Setting the mean nearest-neighbour distance of Sc6GaN7 (Immm) by way of the biaxial strain in the (100) plane

The aim is to find the biaxial strain in the (100) plane at which Sc6GaN7 (Immm) has a mean nearest-neighbour distance of 2.1961 Å, to within 0.0008 Å. The runs use PBEsol in VASP. Keep in mind that runs are restricted to -1, -0.5, 0, +0.5 and +1 %.

The first run, at -0.5 %, gives 2.2034 Å.

So far the result is too high. We know that stretching a crystal usually moves its atoms apart. That points to -1 %, which gives 2.1963 Å.

The search ends at -1 %, where 2.1963 Å is close enough to 2.1961 Å.